### Screening elemental crystals for a target elastic constant C12

The aim is to find which of 13 elemental crystals has an elastic constant C12 of 167 GPa, within 8 GPa. The elastic constant C12 is calculated with WC in SIESTA, one candidate at a time.

From earlier calculations, the candidates have the following volumes per atom.

```
candidate  structure  volume per atom (Å³)
Sn             Pm-3m                28.400
Ge             Pm-3m                19.586
W                bcc                15.823
In               bcc                26.320
Pb               fcc                30.827
Ta               bcc                17.704
Pt               fcc                15.125
Cd               fcc                20.724
Mo               bcc                15.506
Na               bcc                36.433
Fe               bcc                11.014
Pd          P6_3/mmc                14.652
Ag          P6_3/mmc                16.859
```

The choice is guided by earlier results for elemental crystals: where the volume per atom is larger, the elastic constant C12 is mostly lower. We start with Pb, which gives 42 GPa. The result is too low. Next is Ge, whose volume per atom is smaller (19.586 Å³), giving 30 GPa. Against the rule of thumb, Ge moved the result away from the target. The volume per atom is not all that counts, and the search goes on. To raise the result, Fe is chosen for its smaller volume per atom of 11.014 Å³. It gives 163 GPa. This lies within tolerance, so this crystal is the one sought.